Which of 10 crystals that contain cobalt has a bulk modulus of 109 GPa, within 5 GPa? The bulk modulus is calculated with PBEsol in the unnamed code for one candidate at a time.

The volume per atom of the candidates, as obtained in earlier calculations, is summarised in the following table.

| candidate | structure | volume per atom (Å³) |
|---|---|---|
| Al2InFe3Co6 | Immm | 11.68 |
| TaCo2Cu | P4/mmm | 11.93 |
| Ti4Co4SbAs3 | P-43m | 14.74 |
| Al2Co | CdI2 type | 13.31 |
| MnCoF6 | R-3 | 12.07 |
| CeYCo6B4 | P6/mmm | 10.60 |
| La2CoO4 | I4/mmm | 12.84 |
| TiCo2Si2 | I4/mmm | 12.46 |
| Sc3CoCu2 | P-3m1 | 15.82 |
| Al3Co2Ag | P4/mmm | 12.81 |

For crystals that contain cobalt, earlier results indicate that the volume per atom and the bulk modulus mostly move in opposite directions: a larger volume per atom tends to accompany a smaller value of bulk modulus. The choice of candidates follows this.

1. The calculation for Al2Co, taken first, yields 124 GPa.
2. To bring the value down, the next candidate is Ti4Co4SbAs3, with a larger volume per atom of 14.74 Å³. Its result is 172 GPa.
3. With Ti4Co4SbAs3, the result moved away from the target. The volume per atom is therefore not all that counts, and further candidates are needed. To bring the value down, the next candidate is Sc3CoCu2, with a larger volume per atom of 15.82 Å³. Its result is 109 GPa.

This crystal fulfils the condition, which concludes the search.